Sought here is a crystal among 13 crystals that contain lead with a bulk modulus of 30.4 GPa, within 5.0 GPa. Values come from PBE in SIESTA, one candidate at a time.

The formation energy of each candidate is known from earlier calculations, as listed below.

```
candidate,structure,formation energy (eV/atom)
SrPbS2O6,Pm,-1.68
LiPb,CsCl type,-0.28
SrTi2PbO6,Fm-3m,-2.84
SiPb3O,Pm-3m,-0.05
PbS,rock salt,-0.64
Ba2ZrPbO6,Fm-3m,-2.64
Cd7Pb,P4/mmm,0.02
SnPbBi2O6,R-3,-1.22
SiPb3,P6_3mc,0.40
CdPbTe2,C2/m,-0.35
NbCoPb,half-Heusler,0.12
Sr2ZrPbO6,Fm-3m,-2.57
Ti2SnPbO6,R-3,-2.21
```

For crystals that contain lead, a higher formation energy has mostly gone with a lower bulk modulus in earlier results. The choice is guided by that.

For Cd7Pb, the first candidate, the bulk modulus is 60.8 GPa. Too high. Turning to a higher formation energy, the next candidate is SiPb3 (0.40 eV/atom), which gives 30.5 GPa. This crystal is the one sought, matching 30.4 GPa. The search ends after two runs.